We searched 14 crystals that contain bismuth for an elastic constant C11 of 133 GPa within 9 GPa, calculating one candidate at a time with MACE-MPA-0 in MACE.

The table lists the volume per atom of each candidate, taken from earlier calculations.

```
candidate         structure  volume per atom (Å³)
YMnBi2               I4/mmm                25.864
AgPt2BiO4            I4/mmm                13.887
PdPtBiSb               P3m1                22.391
GaInBi2O6             P-3m1                15.293
NaLaBi               I4/mmm                36.024
Mg3BiAs2P             P-6m2                29.839
LiTbBi         half-Heusler                24.497
NaZr2BiO6             Fm-3m                14.412
CuAgBi2O4             P-6m2                18.162
Li4TaNb2BiO12            R3                11.367
CsNa2Bi             Heusler                35.420
HfCoBi         half-Heusler                19.860
LuNiBi         half-Heusler                21.884
Hf3Ru3BiAs2              P3                17.589
```

The choice is guided by earlier results for crystals that contain bismuth: where the volume per atom is larger, the elastic constant C11 is mostly lower. First up is NaZr2BiO6: 307 GPa. Above the target, hence Mg3BiAs2P next, whose volume per atom of 29.839 Å³ is larger. Result: 64 GPa. By a straight line through the last two results, the target lies at a volume per atom of about 25.458 Å³. The closest remaining crystal, YMnBi2 (25.864 Å³), gives 86 GPa. A straight line through the last two results puts the target at a volume per atom of about 17.372 Å³. Closest among those left is Hf3Ru3BiAs2 (17.589 Å³), which gives 263 GPa. From a straight line through the last two points, the volume per atom should be near 23.667 Å³. We choose LiTbBi, with 24.497 Å³, and obtain 86 GPa. A linear estimate from the last two results points to a volume per atom near 22.663 Å³, so we take PdPtBiSb (22.391 Å³), the nearest remaining, and get 137 GPa. That matches 133 GPa within tolerance, and this crystal is the one looked for, found after six runs.